**Which strain along [100] under uniaxial stress puts the density of GaInN2 (Cm) where I want it**

Target for GaInN2 (Cm): a density of 6.417 g/cm³, within 0.005 g/cm³. I change the strain along [100] under uniaxial stress and calculate each setting with PBE in VASP. My runs have to be done at one of -1.6, -0.8, 0, +0.8 and +1.6 %.

At −0.8 % the result is 6.404 g/cm³.

The current value is too low, and stretching a crystal usually lowers its density. That points me to −1.6 %, which came out at 6.428 g/cm³.

The search ends here. 6.417 g/cm³ lies between what −1.6 % and −0.8 % give, and there is nothing available between them. Both results are outside tolerance. Closest: −1.6 %, 6.428 g/cm³. Linear estimate for the target: about −1.23 %.